The task is to find, among 13 crystals that contain gold, a crystal with a linear thermal expansion coefficient at 300 K of 10.33 ×10⁻⁶/K to within 1.00 ×10⁻⁶/K. Each candidate is calculated in turn with PET-OMAD-S in UPET.

The candidates and their Debye temperatures, known from earlier calculations, are listed below.

```
candidate,elastic Debye temperature (K)
ScAuSi (half-Heusler),297.6
K2AuSb (Cmcm),131.2
Zr3Au (Pm-3n),304.6
KAuF4 (I4/mcm),179.8
KAu3Se2 (P-3m1),101.2
ScAuSn (half-Heusler),260.0
InAu2 (I4/mmm),103.2
TiAu (P4/nmm),308.5
Ga2Au (antifluorite),138.4
Cu6AuPt (Fm-3m),304.3
Cu6AuPd (Fm-3m),318.5
Y3Cu2Au (P-3m1),247.8
MgAuSb (half-Heusler),194.9
```

Since earlier results for crystals that contain gold show a higher Debye temperature mostly accompanying a smaller linear thermal expansion coefficient at 300 K, the search among them relied on this tendency. Starting with Zr3Au, the calculated linear thermal expansion coefficient at 300 K is 9.10 ×10⁻⁶/K. This is too low, so a crystal with a lower Debye temperature comes next: ScAuSi, whose Debye temperature is 297.6 K. It gives 9.02 ×10⁻⁶/K. Against the rule of thumb, the step to ScAuSi moved the result away from the target. The Debye temperature is therefore not all that matters, and we carry on. With the result too low, the search moves to Y3Cu2Au, whose Debye temperature of 247.8 K is lower, and obtains 13.44 ×10⁻⁶/K. With the result too high, the search moves to ScAuSn, whose Debye temperature of 260.0 K is higher, and obtains 11.18 ×10⁻⁶/K. With 11.18 ×10⁻⁶/K, ScAuSn meets the target of 10.33 ×10⁻⁶/K, and the search ends after four runs.